Our aim is to tune the biaxial strain in the (001) plane until the minimum direct gap of Ba2InSbSe5 (Cmc2_1) equals 1.073 eV within 0.020 eV, with every step computed using LDA in VASP. The settings available for the runs are limited to -3, -1.5, 0, +1.5 and +3 %.

Starting at 0 %, we obtain 1.138 eV.

Because the value exceeds the target and one point alone does not reveal the trend, we add a run at +1.5 %, which yields 1.061 eV. Since this is within the tolerance, no further runs are needed, and the search ends after two runs.